## LiCuO2 (C2/m): finding the thickness of a film with (100) faces that gives a chosen minimum direct gap

For LiCuO2 (C2/m), the minimum direct gap depends on the thickness of a film with (100) faces. Runs with HSEsol in VASP 6.6.1 are used to find where it equals 2.537 eV, within 0.010 eV. The crystal structures had been relaxed beforehand with a different method, PBEsol. Only the settings 5, 7.5, 10 and 12.5 Å can be computed.

The first run, at 12.5 Å, gives 2.461 eV. The opening run sat at one end of the range of settings. Its value is too low. This leaves only the settings on one side. The search continues with 7.5 Å, which yields 2.536 eV. With this result the target is met within the tolerance. In total the search took two runs.